I looked for the biaxial strain in the (001) plane that brings the mean nearest-neighbour distance of TiGa3 (I4/mmm) to 2.653 Å, within 0.002 Å, using rev-vdW-DF2 in VASP 6.6.1 and trying one setting after another. Runs are possible only at -0.5, 0, +0.5 and +1 %, so that is the set of settings to choose from.

The first setting was 0 %, with a result of 2.666 Å. Since the value was too high and stretching a crystal usually moves its atoms apart, the sensible next step was −0.5 %. It gave 2.653 Å. Since this lies within the tolerance, the search was complete after two runs.